**Selecting one of the crystals of space group Amm2 that contain selenium by its mean nearest-neighbour distance**

The search looks among 8 crystals of space group Amm2 that contain selenium for one with a mean nearest-neighbour distance of 2.636 Å, within 0.020 Å. Each candidate is calculated in turn with PBEsol in VASP 6.6.1.

The table lists the candidates with their known mean atomic mass.

```
candidate,mean atomic mass (u)
ZnCd3Te3Se,108.05
Cd3HgTeSeS2,101.06
HgSn2PbTe3Se,138.37
ZrTeSe5,87.67
Ag2HgSnSe2S2,94.64
Zn4TeSe2S,72.39
Zn4TeSeS2,66.53
CdSn2Pb3Te3Se3,132.60
```

In crystals of space group Amm2 that contain selenium, the mean atomic mass and the mean nearest-neighbour distance mostly rise together, as earlier results show. Those with a higher mean atomic mass thus tend to have a larger mean nearest-neighbour distance. This guided the search.

First, Zn4TeSe2S is tried. It gives a mean nearest-neighbour distance of 2.406 Å. The value is too low. The search moves to a higher mean atomic mass. Cd3HgTeSeS2, with 101.06 u, gives 2.588 Å. A straight line through the last two results puts the target at a mean atomic mass of about 108.62 u. Of the remaining candidates, ZnCd3Te3Se comes nearest, with 108.05 u. It gives 2.639 Å. This crystal is the one sought. The search needed three runs in total.